### Tuning the ionisation energy of ZnTe (wurtzite) by thickness of a film with (11-20) faces

Which thickness of a film with (11-20) faces gives ZnTe (wurtzite) an ionisation energy of 5.833 eV within 0.010 eV? Calculations with HSE06@PBE in GPAW answer this. Structure relaxation had been done beforehand with PBEsol. Only 6.4, 8.6, 10.7 and 12.8 Å can be used as settings for the runs.

A first calculation at 10.7 Å returns 5.740 eV.

This is too low, and one run does not show which way to go. A second run at 6.4 Å gives 5.939 eV.

The target lies between the results at 6.4 Å and 10.7 Å, so the next run is at 8.6 Å, between them. It gives 5.826 eV.

That matches the target of 5.833 eV within the tolerance, and the search stops here.

All runs described above are listed below in the order they were made.

```
thickness (Å),ionisation energy (eV)
10.7,5.740
6.4,5.939
8.6,5.826
```